For BP (wurtzite), the share of B replaced by Sn is sought at which the maximum gap near the Fermi level equals 0.89 eV within a tolerance of 0.01 eV. The calculations are done with AM05 in VASP 6.6.1. The geometries used here come from a relaxation carried out beforehand with r2SCAN. A run may be performed at each of the settings 0, 2.78, 4.17 and 6.25 %, but at no other setting.

The initial calculation at 6.25 % yields 0.66 eV. The first run, at the extreme setting, gave a value that was too low, which leaves only one direction open. The run at 2.78 % comes next and yields 0.84 eV.

The change was in the right direction but too small. Moving further, to 0 %, gives 0.89 eV. This lies within the tolerance of the target value, and no further runs are needed.